For NaBr (rock salt), the aim is a density of 3.386 g/cm³, within 0.030 g/cm³, by adjusting the share of Na replaced by Li. Each run is calculated with PBE in VASP. Calculations are available only at 0, 25, 50, 75 and 100 %.

The initial run at 100 % yields 3.454 g/cm³. The value from the first run, made at an extreme setting, exceeds the target. With the search thus confined to one side, 50 % follows and gives 3.217 g/cm³.

A linear estimate from the last two runs puts the target near 86 %. The closest setting available is 75 %, which gives 3.312 g/cm³. The search ends without a match. The settings 75 % and 100 % are neighbours whose results bracket the target of 3.386 g/cm³, though both miss the tolerance. The closest result is that of 100 %, at 3.454 g/cm³, and a linear estimate puts the target at about 88 %.